At which biaxial strain in the (001) plane does the maximum atomic spin moment of MnN (I-4m2) reach 1.604 μB, within 0.010 μB? PBE calculations in GPAW answer this. The set of possible settings consists of -1.5, -0.75, 0, +0.75 and +1.5 % and nothing in between.

We begin with 0 %. The result is 1.515 μB.

The result lies below the target. To find the direction, we run at -0.75 %, which yields 1.472 μB.

The linear estimate from the last two runs points to about +1.55 %. We run at +1.5 %, the closest available setting, and obtain 1.609 μB.

We accept this result, since it falls within the tolerance around the target 1.604 μB. The search ends after three runs.